Which of 16 crystals of three elements has a maximum zone-centre phonon frequency without LO shift of 382.63 cm⁻¹, within 20.00 cm⁻¹? To answer this, the candidates are calculated one at a time with PET-OMAD-S in UPET. The following table collects known values. It lists the volume per atom of each candidate, as found in earlier calculations.

| candidate | volume per atom (Å³) |
|---|---|
| GePbC (P3m1) | 19.2 |
| TiWO4 (I-4m2) | 10.9 |
| Al2PCl (R-3m) | 18.8 |
| Lu2In3Sn3 (Pmm2) | 24.0 |
| ZrHfO4 (Cmmm) | 12.5 |
| Ga2In5As7 (R3m) | 26.7 |
| Al5InP6 (Cm) | 21.2 |
| AuIrGe2 (Pmn2_1) | 16.5 |
| AgAuTe (Fddd) | 25.6 |
| PdPtSi (P-62m) | 14.2 |
| TiAl2Ru (F-43m) | 14.3 |
| BiVO4 (I4_1/a) | 12.6 |
| HfV3Si4 (Pm) | 13.9 |
| Li2AlPb (P4/mmm) | 18.4 |
| TaWMo2 (P2/m) | 15.9 |
| NbMoSi4 (C2/m) | 13.8 |

For crystals of three elements, a larger volume per atom mostly goes with a lower maximum zone-centre phonon frequency without LO shift. The search uses this as a guide.

The search begins with AuIrGe2, which gives 252.03 cm⁻¹. Since this is too low, HfV3Si4 is chosen next. Its volume per atom, 13.9 Å³, is smaller. It gives 475.01 cm⁻¹. A linear estimate from the last two results places the target near a volume per atom of 15.0 Å³. The closest remaining candidate is TiAl2Ru (14.3 Å³). It gives 355.93 cm⁻¹. The result is too low. The next candidate is PdPtSi, with a smaller volume per atom of 14.2 Å³. It gives 381.41 cm⁻¹. The value is close enough to 382.63 cm⁻¹. This crystal is therefore the answer.